Which of the films that contain aluminium has the wanted minimum direct gap?

The goal is a minimum direct gap of 0.9 eV, within 0.1 eV. The candidates are 17 films that contain aluminium. We calculate them one after the other with PBEsol, using VASP 6.6.1.

Earlier calculations give the mean nearest-neighbour distance of each candidate. The table lists them.

| candidate | crystal structure | film | mean nearest-neighbour distance (Å) |
|---|---|---|---|
| AlGaCu2O4(001) | Pnnm | 5.8 Å | 1.83 |
| AlP(110) | zinc blende | 9.7 Å | 2.34 |
| Al2In3SbP4(010) | Cm | 4.1 Å | 2.42 |
| Al3GaO6(100) | – | 12 Å, Ga at the surface | 1.80 |
| SrCaAl4Si4(11-20) | – | 8 Å, Ca at the surface | 2.59 |
| Al2GaAsP2(010) | Imm2 | 3.9 Å | 2.32 |
| AlGa2As2P(100) | I-4m2 | 7.9 Å | 2.39 |
| ScAlN2(110) | P4/mmm | 4.3 Å | 2.04 |
| AlGa4As3P2(11-20) | R3m | 3.9 Å | 2.34 |
| GaAlN2(11-20) | R3m | 6.3 Å | 1.84 |
| AlSb(110) | zinc blende | 10.9 Å | 2.66 |
| Al2GaP3(11-20) | P3m1 | 7.7 Å | 2.33 |
| Al2InAs2P(010) | Cm | 8.1 Å | 2.41 |
| GaAl3N4(100) | Pmn2_1 | 6.3 Å | 1.83 |
| AlInSi2O7(001) | – | 9 Å, In at the surface | 1.67 |
| Al2SbAs(110) | – | 9 Å, As at the surface | 2.52 |
| AlIn2Sb2As(010) | Imm2 | 13.3 Å | 2.63 |

Among films that contain aluminium, the minimum direct gap is mostly smaller where the mean nearest-neighbour distance is larger. This is known from earlier results. We choose candidates with it in mind.

1. Candidate 1 is Al2In3SbP4(010). We get a minimum direct gap of 1.6 eV.
2. Too high. We move to a larger mean nearest-neighbour distance and choose AlIn2Sb2As(010), whose mean nearest-neighbour distance is 2.63 Å. The result is 0.5 eV.
3. A straight line through the last two results reaches the target at a mean nearest-neighbour distance of about 2.55 Å. The nearest remaining candidate is Al2SbAs(110), with 2.52 Å. We get 0.9 eV.

This matches the target of 0.9 eV. The search ends here.